Which biaxial strain in the (11-20) plane brings the minimum direct gap of GaAlN2 (R-3m) to 2.861 eV? We accept anything within 0.020 eV. To find out, we run PBEsol in VASP. There are runs at -1, 0, +1 and +2 %. Those are the only settings we can use.

We start at 0 %. The result is 2.789 eV. Too low. With only one point, the direction is unclear. A second run at +2 % gives 2.411 eV. The value moved away from the target. We switch direction and run at -1 %. That gives 2.870 eV. That result falls inside the tolerance. The search ends here, with three runs in total.